A crystal with a density of 5.086 g/cm³, within 0.200 g/cm³, is sought among 12 crystals that contain zirconium. One candidate at a time is calculated with MACE-MPA-0 in MACE.

The mean atomic mass of each candidate is already known and is listed below.

| candidate | structure | mean atomic mass (u) |
|---|---|---|
| Zr5VN6 | C2/m | 49 |
| CeZr3O8 | Pm-3m | 45 |
| MgZrHfO5 | Amm2 | 47 |
| NaZr2BiO6 | Amm2 | 51 |
| ZrHfO4 | P2_1/c | 56 |
| ZrGe3O8 | Pmmm | 36 |
| ZrMoN | P3m1 | 67 |
| Zr3TiO8 | P2/m | 37 |
| ZrHfW4 | F-43m | 168 |
| ZrZn4As2P2 | P4/mmm | 63 |
| Mg2ZrSnO6 | I4/m | 35 |
| Zr4HfWN6 | Pm | 68 |

For crystals that contain zirconium, earlier results link the mean atomic mass to the density. Those with a higher mean atomic mass mostly have a higher density. The search makes use of this trend.

Starting with Zr4HfWN6, the result is 9.474 g/cm³. The value lies above the target. The next choice is Mg2ZrSnO6, with a lower mean atomic mass of 35 u. It gives 4.670 g/cm³. Drawing a straight line through the last two results gives a mean atomic mass near 38 u. Zr3TiO8, with a mean atomic mass of 37 u, is the nearest candidate left and yields 4.917 g/cm³. This crystal is the one that was sought. Its value matches the target of 5.086 g/cm³ within the tolerance.